### Searching crystals that contain indium for a chosen effective electron mass

Among 8 crystals that contain indium, we look for an effective electron mass of 0.130 mₑ, within 0.010 mₑ. Calculations with TM in VASP 6.6.1 handle one candidate at a time.

Earlier calculations already give the minimum direct gap of each candidate. The table below lists them.

```
candidate  structure  minimum direct gap (eV)
YSc2InN4        Cmmm                      0.8
In2Se2S           Cm                      0.5
LiInS2          R-3m                      2.1
MgZrInIr       F-43m                      1.4
LiInO2          R-3m                      2.6
InSiCN          P3m1                      1.6
LiInS2         I-42d                      2.4
ScIn2N3         Immm                      1.3
```

For crystals that contain indium, the minimum direct gap and the effective electron mass tend to rise together. Earlier results show that a larger minimum direct gap mostly means a larger effective electron mass. The search follows that hint. The first calculation is for MgZrInIr. It yields 1.062 mₑ. That is too high, so the next candidate should have a smaller minimum direct gap. The choice is In2Se2S, whose minimum direct gap is 0.5 eV. It gives 0.132 mₑ. The result falls within the tolerance. This is the crystal the search set out to find.